**Targeting a given electron affinity within films that contain tin**

The search covers 9 films that contain tin, with the aim of finding an electron affinity of 6.08 eV (tolerance 0.07 eV). Candidates were calculated one after another with PBE in the unnamed code.

For each candidate, the mean nearest-neighbour distance is available from earlier calculations and is given in the following table.

```json
[
  {"candidate": "Rb2SnO2(100)", "crystal structure": "P2_12_12_1", "film": "5.9 Å", "mean nearest-neighbour distance (Å)": 2.359},
  {"candidate": "Cs2SnI6(111)", "crystal structure": "Fm-3m", "film": "13.9 Å", "mean nearest-neighbour distance (Å)": 3.177},
  {"candidate": "GeSnTeSe(11-20)", "crystal structure": "R3m", "film": "10.6 Å", "mean nearest-neighbour distance (Å)": 2.703},
  {"candidate": "HfSnO4(010)", "crystal structure": "Cmmm", "film": "10.4 Å", "mean nearest-neighbour distance (Å)": 2.038},
  {"candidate": "Sn3N4(0001)", "crystal structure": "P6_3/m", "film": "6.9 Å", "mean nearest-neighbour distance (Å)": 2.015},
  {"candidate": "ZnSnO3(001)", "crystal structure": "C2/m", "film": "15.3 Å", "mean nearest-neighbour distance (Å)": 1.987},
  {"candidate": "HfTiNi2Sn2(110)", "crystal structure": "Pmn2_1", "film": "11.5 Å", "mean nearest-neighbour distance (Å)": 2.542},
  {"candidate": "SnS2(110)", "crystal structure": "I-42d", "film": "8.7 Å", "mean nearest-neighbour distance (Å)": 2.362},
  {"candidate": "SnSiO4(100)", "crystal structure": "I-4", "film": "5.3 Å", "mean nearest-neighbour distance (Å)": 1.709}
]
```

Within films that contain tin, earlier results link a larger mean nearest-neighbour distance to a smaller electron affinity in most cases. The candidates were chosen on this basis.

1. The first candidate is GeSnTeSe(11-20), with an electron affinity of 4.12 eV.
2. The result is too low. The next candidate, HfSnO4(010), has a smaller mean nearest-neighbour distance (2.038 Å) and gives 5.72 eV.
3. A straight line through the last two results puts the target at a mean nearest-neighbour distance of about 1.888 Å. Of the remaining candidates, ZnSnO3(001) (1.987 Å) comes nearest and gives 6.04 eV.

With this result within the tolerance, the search is complete. It required three runs.